The question addressed here is at which pressure the minimum optical phonon frequency of HfAu2 (I4/mmm) reaches 93.1 cm⁻¹, within 0.6 cm⁻¹, and calculations with SevenNet 0.13.0 at the SevenNet-l3i5 level are used to answer it. Only the settings 0, 3, 6 and 9 GPa are accessible to the calculations, which restricts the comparison to these points.

The search begins at 0 GPa, where the result is 85.0 cm⁻¹. A value that is too low at the very end of the range leaves only the settings on one side to be tried, and the search accordingly moved to 6 GPa, where the result was 92.8 cm⁻¹. The result is therefore close enough to the target, and the search concluded after two runs.